Using PBE in VASP 6.6.1, we work through 16 crystals of space group P6_3/mmc, one at a time, in search of a bulk modulus of 137 GPa within 6 GPa.

Previous calculations already determine the mean nearest-neighbour distance for every candidate, which the table summarises.

```
candidate  mean nearest-neighbour distance (Å)
GaAgO2                                   2.049
NaLiS                                    2.587
AlAuS2                                   2.340
Li3Sb                                    2.703
Pd                                       2.781
NaBr                                     2.917
Li3As                                    2.548
Li3Bi                                    2.764
LiGaC                                    2.218
Sn                                       2.874
GaAuO2                                   2.047
K3Sb                                     3.568
Na2LiSn                                  3.116
LiBeSb                                   2.621
LiBeBi                                   2.692
TaMoN2                                   2.205
```

Earlier results for crystals of space group P6_3/mmc show that those with a larger mean nearest-neighbour distance mostly have a lower bulk modulus. This guides the choice of candidates. Our first calculation, for NaLiS, gives a bulk modulus of 32 GPa. The result is too low. A smaller mean nearest-neighbour distance points to GaAgO2, with 2.049 Å, and the calculation gives 136 GPa. This crystal is the one the search looks for, so it ends here.